This section looks for one among 11 films that contain oxygen with an ionisation energy of 6.157 eV, within 0.100 eV. Candidates are calculated one at a time with r2SCAN in VASP.

For each candidate, the band gap is already known from earlier calculations. The following table gives these values.

| candidate | crystal structure | film | band gap (eV) |
|---|---|---|---|
| Sc2TaNbO8(001) | Immm | 3.4 Å | 2.570 |
| KLaTiO4(100) | P4/nmm | 9.5 Å | 2.978 |
| BSbO4(100) | I-4 | 7.2 Å | 3.331 |
| KNa2AsO4(100) | I-42m | 5.7 Å | 4.002 |
| TiFeO3(10-11) | R-3 | 8.3 Å | 0.194 |
| YCrO3(001) | Pnma | 5.2 Å | 1.405 |
| ThAgPO(100) | P4/nmm | 4.0 Å | 0.459 |
| YAuO2(10-10) | P6_3/mmc | 6.1 Å | 3.279 |
| Mg4Zn3O7(100) | C2/m | 9.5 Å | 2.123 |
| Cu2O(111) | Pn-3m | 9.8 Å | 0.703 |
| CdO(001) | P4_2/mnm | 5.4 Å | 0.708 |

For films that contain oxygen, a larger band gap mostly goes with a higher ionisation energy. The search uses this as a guide. The search starts with KLaTiO4(100). It gives 4.644 eV. This is too low. So the next candidate should have a larger band gap. It is KNa2AsO4(100), with a band gap of 4.002 eV. It gives 6.204 eV. That matches the target. No further crystal needs to be checked.